The aim is to find the share of Si replaced by Sn at which the transverse speed of sound of SiGe (wurtzite) comes to 4.031 km/s, within 0.070 km/s. Calculations with r2SCAN in the unnamed code are used for this. The runs are restricted to the settings 0, 33.3, 50, 83.3 and 100 %. Intermediate values cannot be computed.

Starting at 50 %, the result is 3.136 km/s. The value is too low, but a single run does not indicate the direction. A second run at 100 % gives 2.548 km/s. The last step led away from the target. Turning to the other side, the run at 33.3 % gives 3.388 km/s. The last step did not go far enough. Continuing to 0 % gives 4.030 km/s. This agrees with the target of 4.031 km/s within the tolerance. The search stops.